At which strain along [110] under uniaxial stress does the mean nearest-neighbour distance of TiAl3 (Cu3Au type) reach 2.71 Å, within 0.01 Å? I answer this with LDA calculations in GPAW. Calculations can be run at -3, -2, -1 and 0 %, but not at values in between or beyond these.

Starting at 0 %, I get 2.77 Å. At this point the result was too high. It is known that stretching a crystal usually moves its atoms apart, so the next run used -2 % and gave 2.71 Å. With that, the target is met and no further runs are needed.